For Al3Ni (Cu3Au type), find the thickness of a film with (111) faces that gives a work function of 3.972 eV, within 0.008 eV. Method PBE, program SIESTA. Runs are possible only at 6.7, 8.9, 11.1 and 13.3 Å.

Start at 8.9 Å, giving 3.946 eV. Too low, and the direction is not yet known, so a second run at 13.3 Å: 3.821 eV. Wrong direction. Next 6.7 Å, on the other side: 3.973 eV. That meets the target of 3.972 eV within tolerance after three runs. Search complete.